Here the strain along [010] under uniaxial stress is varied until the minimum direct gap of ZnAlInO4 (Imma) comes to 2.258 eV, allowing 0.009 eV either way. Each run is a PBEsol+D3(BJ) calculation in SIESTA. All structures used here come from an earlier relaxation with r2SCAN. Of all the settings one might want, only -4.5, -3, -1.5 and 0 % can actually be computed.

I started at 0 %, which gives 2.189 eV. The first run used a setting at one end of the range, and its value came out too low. That leaves only the settings on one side, so the next run uses -1.5 %. It gives 2.261 eV. That counts as a match for the target, and the search is finished after two runs.